**Identifying a crystal with a given work function among films with (11-20) faces**

The task is to find, among 14 films with (11-20) faces, a crystal whose work function is 4.14 eV, within 0.06 eV. Each candidate is calculated in turn with PBE as implemented in Quantum ESPRESSO 7.5.

Earlier calculations provide the mean nearest-neighbour distance for every candidate. These values are collected below.

\begin{tabular}{lrrr}
\hline
candidate & crystal structure & film & mean nearest-neighbour distance (Å) \\
\hline
CuRu3(11-20) & P-6m2 & 4.1 Å & 2.4780 \\
RuMo(11-20) & WC type & 8.3 Å & 2.5941 \\
NbWCN(11-20) & P3m1 & 4.4 Å & 2.0861 \\
Y3Ga4Pb2(11-20) & – & 13 Å, Pb at the surface & 2.7599 \\
TiMoC(11-20) & P3m1 & 7.5 Å & 2.0571 \\
MoP(11-20) & WC type & 9.7 Å & 2.4258 \\
WC(11-20) & WC type & 7.3 Å & 2.1274 \\
Ti2O(11-20) & CdI2 type & 6.0 Å & 2.0258 \\
ZrHfTi2N4(11-20) & R-3m & 6.3 Å & 2.0496 \\
ZrHfC2(11-20) & R-3m & 6.6 Å & 2.1720 \\
TiWN(11-20) & P3m1 & 6.0 Å & 2.0156 \\
Co2Cu5Pt7(11-20) & – & 10 Å, Co at the surface & 2.5907 \\
Al3Ir(11-20) & P6\_3/mmc & 4.3 Å & 2.5221 \\
PdRuSi4(11-20) & R-3m & 6.1 Å & 2.4194 \\
\hline
\end{tabular}

Among films with (11-20) faces, a larger mean nearest-neighbour distance has mostly gone together with a larger work function in earlier results, and the choice of candidates is guided by this.

The search begins with WC(11-20). Its work function is 4.65 eV.

With the result above the target, we continue with TiWN(11-20), whose mean nearest-neighbour distance is smaller at 2.0156 Å. It gives 3.56 eV.

A straight line through the last two results puts the target at a mean nearest-neighbour distance of about 2.0751 Å. Of the crystals left, NbWCN(11-20) comes nearest, with 2.0861 Å, and gives 4.12 eV.

With this result, the crystal sought has been found, after three runs in total.